Calculations at the HSE06 level with the unnamed plane-wave code were used to find the share of Sr replaced by Ca for which the mean nearest-neighbour distance of Sr2LiPt (Cm) equals 2.781 Å to within 0.004 Å. The search is limited to the values 0, 33.3, 50, 83.3 and 100 %, at which calculations can be performed.

A first run at 33.3 % gave 2.837 Å. The value was too high. To establish the direction of the change, a further run was carried out at 50 %, which gave 2.820 Å. A linear estimate from the previous two runs suggests 88 %. Accordingly, 83.3 % was chosen as the nearest available setting, yielding 2.781 Å. This is within the tolerance, and the search was therefore ended.